### Selection of crystals of four elements by effective electron mass

The target is an effective electron mass of 0.904 mₑ, with a tolerance of 0.030 mₑ. The candidates are 12 crystals of four elements. The effective electron mass comes from PBEsol calculations in VASP 6.6.1, one crystal at a time. The band gaps of the candidates come from earlier calculations. They are as follows.

| candidate | structure | band gap (eV) |
|---|---|---|
| Ba2In2HgO6 | R-3m | 0.3 |
| Al3GaSbAs3 | Ima2 | 0.5 |
| NbIn2SbO8 | Cm | 1.8 |
| Mg2Cd2SeS3 | Amm2 | 1.6 |
| CsNaSn2Cl6 | P4/mmm | 0.5 |
| BaHf2SnO6 | Pmm2 | 3.2 |
| BaZr2PbO6 | P4/mmm | 3.3 |
| Sc3BiS2O4 | Amm2 | 1.6 |
| Na2AlGaO4 | P-3m1 | 1.3 |
| Zr2SnPb3O9 | P4mm | 2.3 |
| Y3AlGa2N6 | Cm | 1.6 |
| Ba2HfGeO6 | P4/mmm | 1.7 |

Earlier results for crystals of four elements show that a larger band gap mostly goes with a larger effective electron mass. This guides the choice of candidates.

The search starts with Zr2SnPb3O9. The result is 0.342 mₑ.

The value falls short. Moving to a larger band gap, the next candidate is BaZr2PbO6 (3.3 eV). It gives 0.911 mₑ.

That is close enough to 0.904 mₑ. This crystal is the one looked for.